Picking out one of the gold-doped crystals by its substitution energy

Here we have 11 gold-doped crystals, and we want the one whose substitution energy is 1.8 eV, within 0.2 eV. We'll compute substitution energy candidate by candidate with r2SCAN in the unnamed code. Here is the distance to the site's neighbours of each candidate, from earlier calculations:

```
candidate,crystal structure,defect,mean distance to neighbours (Å)
Y3Pd4,R-3,"Au-doped, cell of 28 atoms",2.98
In2O3,R-3c,"Au-doped, cell of 30 atoms",2.23
FeNi3,Cu3Au type,"Au-doped, cell of 32 atoms",2.57
Mg2Zn4Te3S3,Cm,"Au-doped, cell of 36 atoms",2.71
Co3IrSi4,R3,"Au-doped, cell of 32 atoms",2.63
CdCuAgSiTe4,I-4,"Au-doped, cell of 40 atoms",2.76
ZnCd3Te2S2,Cmm2,"Au-doped, cell of 32 atoms",2.63
LiNbO3,R3c,"Au-doped, cell of 40 atoms",2.55
CdS,R3m,"Au-doped, −0.75% biaxial strain in the (111) plane, cell of 32 atoms",2.48
CuPt7,Fm-3m,"Au-doped, cell of 32 atoms",2.78
Si3N4,P31c,"Au-doped, cell of 28 atoms",2.08
```

Looking at earlier results for gold-doped crystals, we see that a larger distance to the site's neighbours usually comes with a lower substitution energy. That tells us where to look.

1. First up is Au-doped CdCuAgSiTe4: 1.1 eV.
2. Too low. Next is Au-doped Mg2Zn4Te3S3, whose distance to the site's neighbours is smaller at 2.71 Å, and it gives 1.9 eV.

So the search stops here: this crystal is the one, found after two runs.